The task is to find, among 10 crystals of four elements, a crystal whose bulk modulus is 43.4 GPa, allowing a deviation of 4.0 GPa. We calculate the candidates one after another with PBE in VASP 6.6.1.

The following table gives the mean nearest-neighbour distance for every candidate. These values were obtained in earlier calculations.

```
candidate   structure  mean nearest-neighbour distance (Å)
MgCd2Te2S        Imm2                                 2.69
Zn2SiGeP4         I-4                                 2.31
MgZnSn2O6          R3                                 2.06
Al4AsPS3        P-6m2                                 2.43
MgZn2Te2Se       P3m1                                 2.63
HgSiBiN          P3m1                                 2.14
NaCaLaBr6        P312                                 2.96
Al3BSb2As2       Pmm2                                 2.46
Y2AsPO8         I-4m2                                 1.75
Na3SbSe2S2       Fmm2                                 2.61
```

To choose among the candidates, we can draw on earlier results for crystals of four elements. In these, crystals with a larger mean nearest-neighbour distance mostly have a lower bulk modulus.

The first candidate is MgZnSn2O6, with a calculated bulk modulus of 141.4 GPa. The result exceeds the target. Following the rule of thumb, we move to a larger mean nearest-neighbour distance and calculate NaCaLaBr6, whose mean nearest-neighbour distance is 2.96 Å. The result is 20.3 GPa. The last two results define a straight line, which reaches the target at a mean nearest-neighbour distance of approximately 2.79 Å. The remaining candidate nearest to this is MgCd2Te2S, with 2.69 Å, and it gives 40.0 GPa. With this result we have found the crystal we were looking for, and no further candidates need to be examined.